Calculations with PET-OMat-S in UPET were used to find, among 8 crystals that contain cobalt, one whose Debye temperature is 455.1 K, within 7.0 K. One candidate was calculated at a time. The table below gives the volume per atom for each candidate, as obtained in earlier calculations.

\begin{tabular}{lr}
\hline
candidate & volume per atom (Å³) \\
\hline
Al9CdCoMo (P-6m2) & 16.7 \\
Co2Ni4Pd (R-3m) & 11.6 \\
HfCoPtSi2 (Cmme) & 14.6 \\
Mn2CoCuGeSn (P3m1) & 14.2 \\
Co3Ir4Ru (P2) & 13.2 \\
Co2IrRu (P4/mmm) & 12.4 \\
CrCoB8 (C2/m) & 7.4 \\
TaCoCu (Imma) & 13.2 \\
\hline
\end{tabular}

For crystals that contain cobalt, a larger volume per atom has been found in earlier results to go mostly with a lower Debye temperature. The choice was guided by this.

The first candidate taken was Al9CdCoMo, and its Debye temperature came out as 273.6 K. To bring the result up, HfCoPtSi2 was taken next, as its volume per atom of 14.6 Å³ is smaller. It gave 363.7 K. A straight line through the last two results puts the target at a volume per atom of about 12.5 Å³. Of the candidates left, Co2IrRu comes nearest (12.4 Å³), and it gave 458.1 K. The tolerance is met, so this is the crystal that was being looked for.